We looked for the strain along [001] under uniaxial stress that brings the volume per atom of YScAlN3 (Imm2) to 11.46 Å³ (tolerance 0.01 Å³), calculating with PET-OMAD-S in UPET. We can carry out calculations at -1.2, 0, +1.2 and +2.4 %, and at no other settings.

A first calculation at +2.4 % yields 11.55 Å³. The value so far is too high. Since stretching a crystal usually gives it more volume, the next run uses +1.2 %, which gives 11.47 Å³. This is close enough to 11.46 Å³, and the search ends after two runs.